### Selecting one of the crystals of space group C2/m by its density

We have 12 crystals of space group C2/m. We want one whose density is 1.87 g/cm³, give or take 0.20 g/cm³. The density comes from r2SCAN calculations in the unnamed plane-wave code, one crystal after another. Known in advance: the mean atomic mass of each candidate. Here it is:

| candidate | mean atomic mass (u) |
|---|---|
| YGa6InN8 | 46 |
| Na3LiH8Cl4O4 | 14 |
| Y2Sc3GaN6 | 39 |
| TiVSi4 | 35 |
| Ta2ZnCd3N6 | 71 |
| KCrO2 | 31 |
| Zn6SeS5 | 53 |
| TiNbN2 | 42 |
| TaCo5 | 79 |
| LuScGa6N8 | 47 |
| NaBiO3 | 56 |
| Nb6C5N | 53 |

Among crystals of space group C2/m, earlier results link mean atomic mass and density: those with a higher mean atomic mass mostly have a higher density. This helps us pick. The search begins with YGa6InN8, which gives 7.15 g/cm³. Too high. We move to a lower mean atomic mass and pick Na3LiH8Cl4O4, whose mean atomic mass is 14 u. This gives 1.83 g/cm³. This crystal meets the target of 1.87 g/cm³. The search ends after two runs.